Among 11 crystals of four elements, the task is to identify a crystal whose effective electron mass equals 0.474 mₑ within 0.020 mₑ. Each candidate in turn is calculated with PBE in CP2K 2026.2. Earlier calculations provide the minimum direct gap of each candidate, and the table below summarises them.

```
candidate	minimum direct gap (eV)
K2Al2SO3 (R-3m)	2.890
Cs2TaNbO6 (Pmm2)	2.698
YSc2GaN4 (P2/m)	0.553
K2NbSbO6 (Fm-3m)	1.421
BaSrZr2O6 (Fm-3m)	3.169
LaSc2BiO6 (P4/mmm)	1.771
ZrSnPb2O6 (P4mm)	2.272
BaSrMg4Bi4 (P-3m1)	0.409
Sc2TiGeO7 (Cmc2_1)	3.199
Ca2HfPbO6 (I4/m)	2.068
SiGe2PbS5 (Cm)	1.163
```

For crystals of four elements, it is known from earlier results that the minimum direct gap and the effective electron mass mostly rise together: those with a larger minimum direct gap tend to have a larger effective electron mass. This served as a guide in choosing.

1. The first calculation is made for K2Al2SO3 and gives 0.413 mₑ.
2. The value falls short of the target, and the search therefore moves to a larger minimum direct gap. For BaSrZr2O6, with a minimum direct gap of 3.169 eV, the result is 0.481 mₑ.

This value meets the target within the tolerance, so this crystal is the one being looked for.